**The minimum direct gap of crystals that contain bismuth and the selection of a candidate**

We looked for a crystal with a minimum direct gap of 3.86 eV, within 0.10 eV, among 15 crystals that contain bismuth. Each candidate was calculated in turn with HSE06 in the unnamed code. All structures used here had first been relaxed with PBEsol.

Before the search, the mean atomic mass of every candidate was available. These values are listed in the table that follows.

| candidate | mean atomic mass (u) |
|---|---|
| TaPb2BiO6 (Pmm2) | 90.0 |
| AlBiO3 (R3c) | 56.8 |
| Bi4Te3Se3 (Pm) | 145.6 |
| Li3Bi (Fm-3m) | 57.4 |
| Tl2BiSbTe4 (C2/m) | 156.2 |
| NaBiS2 (P-6m2) | 74.0 |
| LuBi2ClO4 (P4/mmm) | 86.5 |
| NbBiO4 (Cmmm) | 61.0 |
| BiVO4 (P4/nbm) | 54.0 |
| CaLiBi (P4/nmm) | 85.3 |
| LiBiO3 (P2_1/c) | 52.8 |
| Ba8Bi4H2O (I4/mmm) | 130.2 |
| LaAl2BiO6 (I-42m) | 49.8 |
| LaIn2BiO6 (R32) | 67.4 |
| ScAl2BiO6 (R3) | 40.4 |

Among crystals that contain bismuth, a higher mean atomic mass had mostly gone with a smaller minimum direct gap in earlier results. The choice of candidates followed this trend.

1. The first candidate was BiVO4, whose minimum direct gap came out at 2.35 eV.
2. Too low a value led to ScAl2BiO6, whose mean atomic mass of 40.4 u was lower. The calculation gave 4.20 eV.
3. A straight line through the two most recent results met the target at a mean atomic mass of about 42.9 u. Since LaAl2BiO6 came nearest with 49.8 u, it was taken next and gave 3.92 eV.

It was thus the crystal that had been looked for, with a result matching the target of 3.86 eV.